**Strain along [111] under uniaxial stress and the minimum direct gap of AlAs (zinc blende)**

We seek the strain along [111] under uniaxial stress at which AlAs (zinc blende) has a minimum direct gap of 1.75 eV, within 0.01 eV. The answer comes from PBE calculations in CP2K 2026.2. The calculations can be done at 0, +0.75, +1.5 and +2.25 % only.

The search begins at +1.5 %, with a result of 1.62 eV. The result falls short of the target. We need a second point to find the direction. At +2.25 % we get 1.55 eV. A linear estimate from the last two runs points to about +0.11 %. We run the closest setting, 0 %, and get 1.75 eV. The value falls within the tolerance. The search took three runs in all.